The question is which of 14 crystals that contain aluminium has a transverse speed of sound of 3.48 km/s, within 0.09 km/s. We calculate the transverse speed of sound for one candidate at a time, with PET-MAD-S 1.6 in UPET. Before the search, the mean atomic mass of each candidate is available. The values are these:

| candidate | mean atomic mass (u) |
|---|---|
| AlB4N5 (R3m) | 14 |
| Al2GaIn2B3P8 (Pm) | 40 |
| V2Al (I4/mmm) | 43 |
| MgAl2AgAu2 (P-3m1) | 97 |
| Al2Ga2InP5 (R3m) | 46 |
| AlGa3InAs5 (Imm2) | 73 |
| Al4SbAs3 (Amm2) | 57 |
| Al2In3P5 (R3m) | 55 |
| Al5As2P3 (I-4m2) | 38 |
| Al2GaInSb2As2 (Pmm2) | 79 |
| Al4SbAs2P (P3m1) | 51 |
| Ti3Nb2Al3 (P6_3/mcm) | 51 |
| TiNbAl6 (P4/mmm) | 38 |
| Al5Sb2As2P (Cm) | 56 |

Earlier results for crystals that contain aluminium show that those with a higher mean atomic mass mostly have a lower transverse speed of sound. This guides the choice of the next candidate.

Run 1: Al5Sb2As2P, which gives 3.08 km/s.

That is too low, so a crystal with a lower mean atomic mass is next: Al4SbAs2P, with a mean atomic mass of 51 u. It gives 3.21 km/s.

A straight line through the last two results puts the target at a mean atomic mass of about 41 u. Of the remaining candidates, Al2GaIn2B3P8 (40 u) comes nearest. It gives 4.08 km/s.

Joining the two latest results by a straight line, we expect the target near a mean atomic mass of 48 u. We take Al2Ga2InP5, whose mean atomic mass of 46 u is nearest, and obtain 3.48 km/s.

This value matches the target of 3.48 km/s, so the crystal is the one sought, and we stop here.